The question is which of 15 crystals that contain indium has a minimum direct gap of 0.429 eV. A tolerance of 0.100 eV is allowed. Each candidate is calculated one at a time with mBJ in VASP. Before these calculations, the structures had been relaxed with PBE.

The following table shows the mean atomic mass for each candidate. These values are known in advance.

| candidate | structure | mean atomic mass (u) |
|---|---|---|
| AlGaIn2N4 | Pm | 48 |
| AlGaInN3 | Cm | 42 |
| TaInSn2O6 | P4/mmm | 63 |
| Ga3In2N5 | R3m | 51 |
| Al3InP4 | R3m | 40 |
| GaIn5N6 | P3m1 | 61 |
| GaIn3P4 | P-43m | 67 |
| ZnIn2Se4 | I-4 | 87 |
| GaInO3 | C2/m | 47 |
| AlInP2 | R3m | 51 |
| VInSi2O8 | I-4m2 | 29 |
| GaInSbAs | R3m | 95 |
| AlInSe3 | R-3c | 76 |
| Al2GaInN4 | Pm | 37 |
| AlGaIn2O6 | P-6m2 | 42 |

The choice rests on earlier results for crystals that contain indium. There, a higher mean atomic mass mostly comes with a smaller minimum direct gap.

The first candidate is GaIn3P4. Its minimum direct gap comes out as 1.588 eV. Too high. The next candidate needs a higher mean atomic mass. We take ZnIn2Se4, at 87 u. The result is 1.926 eV. ZnIn2Se4 breaks the rule of thumb. Its result moved away from the target. The mean atomic mass does not settle the matter alone. We keep searching. Since the value exceeded the target, GaInSbAs, with a higher mean atomic mass of 95 u, was calculated next, yielding 0.339 eV. This crystal meets the target of 0.429 eV. The search stops here.